Among 14 crystals of four elements, one is sought whose volume per atom equals 11.6 Å³, to within 0.6 Å³. Candidates are calculated one after another with PBE, using VASP. Each candidate's mean atomic mass has been determined previously and is shown below.

```json
[
  {"candidate": "LuScTa2O8 (Cm)", "mean atomic mass (u)": 59},
  {"candidate": "Cu2GeBiP (P4mm)", "mean atomic mass (u)": 88},
  {"candidate": "Nb7Mn6B2C6 (P6/m)", "mean atomic mass (u)": 51},
  {"candidate": "LaFeBi2O6 (R3)", "mean atomic mass (u)": 71},
  {"candidate": "MgZn2CdSe4 (P-42m)", "mean atomic mass (u)": 73},
  {"candidate": "InAuPdSn (P3m1)", "mean atomic mass (u)": 134},
  {"candidate": "Al9FeHg3Si5 (P-62m)", "mean atomic mass (u)": 58},
  {"candidate": "AlIn4Sb3As2 (R3m)", "mean atomic mass (u)": 100},
  {"candidate": "Ba3ZrHf2O9 (Cmmm)", "mean atomic mass (u)": 67},
  {"candidate": "Al3Ga2AsP4 (R3m)", "mean atomic mass (u)": 42},
  {"candidate": "Cr2CoMoB3 (Cmcm)", "mean atomic mass (u)": 42},
  {"candidate": "NbV2WSi8 (Pmmm)", "mean atomic mass (u)": 50},
  {"candidate": "ZrHfV2O8 (C222)", "mean atomic mass (u)": 42},
  {"candidate": "CaZn2CdO4 (Amm2)", "mean atomic mass (u)": 43}
]
```

Earlier results for crystals of four elements show that those with a higher mean atomic mass mostly have a larger volume per atom, and this tendency guides the choice of candidates.

The first candidate is LaFeBi2O6, and its volume per atom comes out at 15.5 Å³. Since the value exceeds the target, the search turns to a crystal with a lower mean atomic mass, namely Nb7Mn6B2C6 (51 u). The result is 11.5 Å³. Accordingly, this is the crystal sought, and no further candidates need to be examined.